Finding the biaxial strain in the (0001) plane that gives Mg2ZnO3 (P-3m1) a chosen minimum optical phonon frequency

Here the biaxial strain in the (0001) plane serves as the setting to be tuned. The goal is a minimum optical phonon frequency of 138.9 cm⁻¹ for Mg2ZnO3 (P-3m1), within 0.6 cm⁻¹, as calculated with PBEsol in VASP 6.6.1. The calculations are available only at the following settings: -0.75, 0, +0.75 and +1.5 %.

The initial setting is 0 %. It gives 142.7 cm⁻¹.

The value exceeds the target. A second setting, -0.75 %, is tried to see how the result responds. It gives 144.9 cm⁻¹.

Following a straight line through the two latest results, the target should lie near +1.30 %. The run is made at +1.5 % and yields 133.8 cm⁻¹.

The last two runs suggest, by a linear estimate, a setting of about +0.47 %. The closest available one is +0.75 %. It gives 139.3 cm⁻¹.

This value is within the tolerance. The search ends after four runs.